Which thickness of a film with (110) faces gives Cu (fcc) the mean nearest-neighbour distance I want

At which thickness of a film with (110) faces does the mean nearest-neighbour distance of Cu (fcc) reach 2.42 Å, within 0.01 Å? I answered this with PET-OMAD-S calculations in UPET. I have 3.8, 8.8, 13.9 and 18.9 Å to choose from when setting up runs, and nothing in between.

I began with 13.9 Å and got 2.48 Å. That is too high, and one run does not show which way to go, so I tried 8.8 Å. It gives 2.46 Å. I kept going the same way, to 3.8 Å, and got 2.42 Å. That is close enough to 2.42 Å, so I ended the search here.